Selecting a crystal by its density from among crystals of two elements

Which of 12 crystals of two elements has a density of 7.93 g/cm³, within 0.50 g/cm³? The density is calculated for one candidate at a time, with EAM in LAMMPS.

The table below lists the candidates together with their mean atomic mass, which is already known.

<table>
<tr><th>candidate</th><th>mean atomic mass (u)</th></tr>
<tr><td>AlPt3 (Cu3Au type)</td><td>153.06</td></tr>
<tr><td>WMo3 (Fm-3m)</td><td>117.92</td></tr>
<tr><td>Al3Cu2 (Immm)</td><td>41.61</td></tr>
<tr><td>Ti2Mo3 (C2/m)</td><td>76.72</td></tr>
<tr><td>Zr2Ti3 (R-3m)</td><td>65.21</td></tr>
<tr><td>TaNi3 (Fm-3m)</td><td>89.26</td></tr>
<tr><td>AlNi (P3m1)</td><td>42.84</td></tr>
<tr><td>Co2Cu (C2/m)</td><td>60.47</td></tr>
<tr><td>AgW (CsCl type)</td><td>145.86</td></tr>
<tr><td>NiPt (CsCl type)</td><td>126.89</td></tr>
<tr><td>TiPd5 (F-43m)</td><td>96.66</td></tr>
<tr><td>Ag3Pd (P6_3/mmc)</td><td>107.51</td></tr>
</table>

Since earlier results for crystals of two elements show that a higher mean atomic mass mostly comes with a higher density, the candidates are chosen with this in mind.

We begin with Zr2Ti3, which gives 5.49 g/cm³. Too low. We move to a higher mean atomic mass and take TaNi3, whose mean atomic mass is 89.26 u. The result is 12.24 g/cm³. The last two results indicate, by a linear estimate, a mean atomic mass of roughly 73.90 u. Among those left, Ti2Mo3 with 76.72 u is nearest, and its result is 7.77 g/cm³. Since this is within the tolerance, this crystal is the one that was looked for.